To find which of 12 crystals of space group I-4m2 reaches a minimum direct gap of 3.0 eV (within 0.1 eV), candidates were run one by one with r2SCAN in VASP 6.6.1.

From earlier calculations, the mean nearest-neighbour distance of each candidate is:

| candidate | mean nearest-neighbour distance (Å) |
|---|---|
| Ga4InSb5 | 2.6817 |
| Al2Ga3N5 | 1.9148 |
| Mg3Hg2Se5 | 2.6036 |
| Zn5TeSe4 | 2.4797 |
| Ga2BAsP2 | 2.2278 |
| Cd2HgTe2Se | 2.7618 |
| ZnCd2Se3 | 2.5638 |
| Zn2CdS3 | 2.3745 |
| AlIn4Sb5 | 2.7937 |
| Al2CuPSe2 | 2.3880 |
| Si5Ge | 2.3650 |
| MgZn4O5 | 1.9718 |

Within crystals of space group I-4m2, the mean nearest-neighbour distance and the minimum direct gap have tended to move in opposite directions: those with a larger mean nearest-neighbour distance mostly have a smaller minimum direct gap. This informs the choice.

Run 1: Ga2BAsP2, with 0.7 eV.

Too low. Moving to a smaller mean nearest-neighbour distance, the next candidate is Al2Ga3N5 (1.9148 Å), which gives 3.1 eV.

Since this crystal fits, the search stops after two runs.